We look for a band gap of 1.95 eV, within 0.20 eV, among 12 crystals of three elements. The candidates are calculated one after the other with HSE06, run in VASP. A different method, LDA, was used to relax the structures first.

The mean atomic mass of every candidate is known beforehand and is shown below.

| candidate | structure | mean atomic mass (u) |
|---|---|---|
| BaTiO3 | cubic perovskite | 46.64 |
| GaCuSe2 | I-42d | 72.80 |
| Ga5InN6 | P-3m1 | 45.62 |
| LiBTe2 | P3m1 | 68.24 |
| SiPbO4 | Cmmm | 49.88 |
| AlInO3 | R3c | 37.96 |
| LaPtBi | half-Heusler | 180.99 |
| Hf3TiO8 | Cmmm | 59.28 |
| AlCuO2 | P6_3/mmc | 30.63 |
| AlTlSe2 | I4/mcm | 97.33 |
| K2SeO | P6_3mc | 43.29 |
| La2SO2 | P-3m1 | 68.38 |

We can make use of earlier results for crystals of three elements. In those, the mean atomic mass and the band gap mostly move in opposite directions, so a higher mean atomic mass points to a smaller band gap.

The first candidate is AlInO3, which gives 4.28 eV.

The value is above the target. We therefore choose GaCuSe2, which has a higher mean atomic mass of 72.80 u, and obtain 1.45 eV.

The last two results define a straight line. It reaches the target at a mean atomic mass of roughly 66.64 u, so we take LiBTe2, with 68.24 u. The result is 0.00 eV.

The rule of thumb fails for LiBTe2. Its result lies further from the target, so the mean atomic mass does not tell the whole story. We go on. We are below the target, so the next crystal should have a lower mean atomic mass. Ga5InN6 fits, with 45.62 u, and gives 1.97 eV.

We are now within the tolerance, so this is the crystal the search was meant to find.